Finding the pressure that gives KNO3 (R3m) a target volume per atom

The volume per atom of KNO3 (R3m) depends on the pressure. Which pressure gives 10.289 Å³, within 0.300 Å³? PBEsol calculations in CP2K are used to find out. Runs are available only at 0, 4, 8 and 16 GPa.

Starting at 0 GPa gives 15.460 Å³. The value so far is too high. Since pressure lowers the volume per atom, the next setting is 8 GPa. It gives 11.665 Å³. The last step moved toward the target but stopped short. A run further on, at 16 GPa, gives 10.453 Å³. This meets the target of 10.289 Å³. No further runs.